# Locating a given band gap among crystals that contain indium

The question addressed was which of 14 crystals that contain indium would have a band gap of 1.61 eV with a tolerance of 0.06 eV. Calculations with PW91 in Quantum ESPRESSO were performed on one candidate at a time. These calculations were performed on structures relaxed in advance with PBE. For all candidates, the mean atomic mass was available beforehand. The values are listed below.

| candidate | structure | mean atomic mass (u) |
|---|---|---|
| CaIn2BiP | P6_3mc | 101.93 |
| InAlN2 | Pmn2_1 | 42.45 |
| ScInGeTe4 | I-4m2 | 106.12 |
| Y3Sc2InN6 | Cm | 46.29 |
| Al2GaInN4 | Pm | 36.82 |
| Sc3GaIn2N6 | R3 | 43.19 |
| LaIn2BO6 | R32 | 47.54 |
| CaIn2SbP | P6_3mc | 84.49 |
| AlInP2 | Cm | 50.94 |
| Y5InN6 | C2/m | 53.62 |
| Y2Sc3In2N7 | Imm2 | 45.74 |
| InAu7O4 | C2/m | 129.80 |
| AlIn4P2N3 | R3m | 59.02 |
| Al4GaIn2Sb7 | Imm2 | 89.97 |

In earlier results for crystals that contain indium, crystals whose mean atomic mass was higher mostly had a smaller band gap. Candidates were chosen with this in mind.

For CaIn2BiP, the first candidate, the calculated band gap was 0.00 eV. Being too low, the result led to the choice of Al2GaInN4, a crystal with a lower mean atomic mass of 36.82 u, which yielded 1.57 eV. This result identified the crystal that had been sought, after two runs.